Search over biaxial strain in the (0001) plane for Ba2NF (P-3m1): the band gap should come to 1.411 eV within 0.030 eV. Calculations: PBE, Quantum ESPRESSO 7.5. Only the settings 0, +1.5, +3 and +4.5 % are open for runs.

The first run, at 0 %, gives 1.582 eV.
First run at an extreme setting: the value is too high. All remaining settings lie on one side of it. Next is +3 %, with a result of 1.353 eV.
Between 0 % and +3 % the result crosses the target. Trying +1.5 %: 1.512 eV.
Neither +1.5 % nor +3 % gives a result within the tolerance, although the target of 1.411 eV lies between them and no setting lies between the two. The nearer result comes from +3 %: 1.353 eV. Interpolating linearly gives roughly +2.5 % for the setting that would hit the target.